The search seeks, among 10 crystals that contain silicon, one with a minimum direct gap of 5.557 eV to within 0.200 eV, calculating each candidate in turn with PBEsol in SIESTA. The table lists the known mean atomic mass of every candidate.

| candidate | structure | mean atomic mass (u) |
|---|---|---|
| SiO2 | Pccn | 20.03 |
| HfSi2Ge3N8 | C2 | 40.33 |
| Mg3Si2GeN6 | P31m | 23.81 |
| TiSiC2 | R3m | 24.99 |
| Si3GeO8 | C2 | 23.74 |
| Si3Ge3N8 | Pm | 29.59 |
| Si3GeO8 | R3m | 23.74 |
| Si2SnO6 | C2 | 30.10 |
| Si9Sn | I-4m2 | 37.15 |
| Li4Mg2SiGeO8 | Pm | 19.07 |

For crystals that contain silicon, earlier results indicate that the minimum direct gap mostly falls as the mean atomic mass rises: a higher mean atomic mass usually means a smaller minimum direct gap. This informs the selection.

Calculation begins with Si3GeO8 (C2), whose minimum direct gap is 4.672 eV. Since the value is too low, SiO2 follows, with its lower mean atomic mass of 20.03 u. The result is 5.646 eV. This crystal is therefore the one sought, and the search ends.